It is to be determined which of 11 crystals of space group Aem2 reaches a band gap of 0.853 eV, with a tolerance of 0.100 eV. The calculations are run one candidate at a time in Quantum ESPRESSO 7.5, with PBE.

The mean atomic mass is already known for each candidate and is listed below.

| candidate | mean atomic mass (u) |
|---|---|
| AlGaIn2N4 | 47.80 |
| ZnCdSn2Sb4 | 112.78 |
| Al2GaBN4 | 23.82 |
| Zn4TeSe2S | 72.39 |
| LaYCuO4 | 50.77 |
| ZnGa2S4 | 47.58 |
| Sc2GaBN4 | 28.31 |
| GaCuSeS | 61.08 |
| ZnGa2Te4 | 102.18 |
| In2CdTe2Se2 | 107.88 |
| BaTiSnPbO6 | 60.71 |

Previous calculations on crystals of space group Aem2 mostly show a smaller band gap for those with a higher mean atomic mass. The search was guided accordingly.

The search is started with Zn4TeSe2S. Its band gap is found to be 1.109 eV. The value lies above the target, and a candidate with a higher mean atomic mass is taken: ZnGa2Te4 (102.18 u), which gives 0.808 eV. This crystal is therefore the one that was sought, and the search ends after two runs.